The biaxial strain in the (001) plane at which LaIrSi3 (I4mm) has a density of 7.511 g/cm³ (tolerance 0.020 g/cm³) is determined from a series of r2SCAN calculations with the unnamed plane-wave code. Calculations are available only at -2, -1, 0, +1 and +2 %.

The first run, at 0 %, gives 7.600 g/cm³. The result is too high. The next setting, +2 %, was taken on the side indicated by the fact that stretching a crystal usually lowers its density. It gave 7.410 g/cm³.

A straight line through the last two results puts the target near +0.9 %. At +1 %, the nearest setting available, the value is 7.503 g/cm³. This meets the target within the tolerance. No further runs were made.